Goal: find among 9 crystals that contain magnesium one with an effective electron mass of 0.428 mₑ within 0.010 mₑ. Candidates are calculated one after another using PBEsol in VASP 6.6.1. Table of minimum direct gaps, one per candidate, from earlier calculations:

| candidate | structure | minimum direct gap (eV) |
|---|---|---|
| MgCdS2O8 | Amm2 | 4.20 |
| Mg3Hg2Se5 | I-4m2 | 0.56 |
| Mg3Zn5SeS7 | P3m1 | 1.68 |
| SrMgHfPbO6 | Pmm2 | 1.87 |
| Ca2MgS3 | P-3m1 | 3.21 |
| Cs3MgCl5 | I4/mcm | 4.51 |
| MgSO4 | I-4 | 5.67 |
| Mg7PbTe2Se6 | Amm2 | 1.96 |
| Mg4Te3Se | P3m1 | 1.93 |

Earlier results for crystals that contain magnesium show a trend. Those with a larger minimum direct gap mostly have a larger effective electron mass. This guides the choice of the next candidate.

Mg3Zn5SeS7 is calculated first. It gives 0.186 mₑ. Too low. So the next pick has a larger minimum direct gap. MgCdS2O8, with 4.20 eV, gives 0.477 mₑ. By a straight line through the last two points, the target lies at a minimum direct gap of about 3.78 eV. The next pick is Ca2MgS3 (3.21 eV), which gives 0.424 mₑ. This is the crystal the search was for. The search ends.